**Finding the share of As replaced by Sb that gives GaIn3As3P (Pmm2) the right lattice parameter b**

At what share of As replaced by Sb does GaIn3As3P (Pmm2) arrive at a lattice parameter b of 8.72 Å, give or take 0.02 Å? The search below answers this with PBEsol calculations in VASP 6.6.1. Runs are available at 0, 33.3, 66.7 and 100 % and at no other settings.

Starting at 33.3 %, the calculation returns 8.57 Å. That is too low, but a single run does not reveal which way to go, so a second run follows at 0 %. It gives 8.40 Å. A linear estimate from the last two runs points to roughly 63 %, so the next run uses the nearest available setting, 66.7 %, and yields 8.73 Å. This is within the tolerance of the target value, so no further runs are needed.